The search looks among 12 crystals of space group P3m1 for one with a density of 2.8 g/cm³, within 0.3 g/cm³. Candidates are calculated one by one with r2SCAN in VASP.

For each candidate, the mean atomic mass is known in advance:

| candidate | mean atomic mass (u) |
|---|---|
| Al4Tl4SbAs3P4 | 87.2 |
| Zn6TeSeS4 | 60.6 |
| Ta2V3CN4 | 58.3 |
| Al3AsP2 | 36.3 |
| Mg3SeS2 | 36.0 |
| Al5GaSb6 | 77.9 |
| MgHg7Se2S6 | 111.2 |
| Zr3TiRe8 | 150.9 |
| Ta4GeSnC4 | 96.3 |
| NbGeSnC | 74.1 |
| InB2SbP2 | 53.4 |
| Ga4SbN3 | 55.3 |

Earlier results for crystals of space group P3m1 show that those with a higher mean atomic mass mostly have a higher density. This trend guided the choice of candidates.

First, Ga4SbN3 is calculated: 5.9 g/cm³.

This is too high, so a crystal with a lower mean atomic mass is next: Mg3SeS2, at 36.0 u. It gives 2.5 g/cm³.

This crystal satisfies the target, and no further candidates are needed.